**Dependence of the lattice parameter a of Pt (fcc) on share of Pt replaced by Ir**

The share of Pt replaced by Ir at which Pt (fcc) has a lattice parameter a of 3.94 Å (tolerance 0.01 Å) is determined from a series of PBE calculations with VASP 6.6.1. Calculations are available only at 0, 25, 50, 75 and 100 %.

The search begins at 50 % with a result of 3.92 Å. Below target, direction unknown. A second run at 0 % gives 3.97 Å.

By a linear estimate from the two latest runs, the target lies at about 30 %. The run is made at 25 %, the nearest possible setting, and gives 3.94 Å. The deviation from the target 3.94 Å is within the tolerance, so the search stops here.